# Determination of the share of B replaced by Al that yields a prescribed Poisson's ratio in BP (zinc blende)

For BP (zinc blende), the share of B replaced by Al giving a Poisson's ratio of 0.20 within 0.01 is searched for, using PBEsol as implemented in VASP. The settings considered here are restricted to 0, 25, 50, 75 and 100 %.

An initial run is made at 75 % and results in 0.26. The value is too high. To determine which way the setting should be changed, a further run is performed at 100 %, which gives 0.28. From a straight line through the two most recent results, the target is expected at about 0 %. The run is made at 0 %, the nearest available setting, and gives 0.13.

A linear estimate from the last two runs places the target near 47 %. The closest setting available is 50 %, and it yields 0.23. A straight line through the last two runs reaches the target at about 35 %. The nearest available setting, 25 %, gives 0.20. With this value, the target of 0.20 is met within the tolerance, so the search was ended after five runs.